Finding a suitable transverse speed of sound among crystals of space group P4mm that contain germanium

Which of 8 crystals of space group P4mm that contain germanium has a transverse speed of sound of 4.015 km/s, within 0.050 km/s? To answer this, we calculate the transverse speed of sound with PBEsol in GPAW 26.7.0, one candidate at a time. The table below gives the known mean atomic mass of each candidate.

| candidate | mean atomic mass (u) |
|---|---|
| TiWSi2Ge2 | 72.2 |
| NbWSi3Ge | 72.3 |
| TaWSi2Ge2 | 94.4 |
| WMoSi2Ge2 | 80.2 |
| TiTaGe2 | 93.5 |
| TiWGe2 | 94.2 |
| TiMoGe2 | 72.3 |
| VWSi3Ge | 65.3 |

Earlier results for crystals of space group P4mm that contain germanium show that those with a higher mean atomic mass mostly have a lower transverse speed of sound, and this guides the choice of candidates.

For the first candidate, TiMoGe2, the transverse speed of sound is 3.420 km/s. Below the target: a lower mean atomic mass is needed, and VWSi3Ge, at 65.3 u, gives 4.481 km/s. This is too high, so a crystal with a higher mean atomic mass comes next: TiWSi2Ge2, with 72.2 u. It gives 3.998 km/s. That is close enough to 4.015 km/s, and the search ends with this crystal.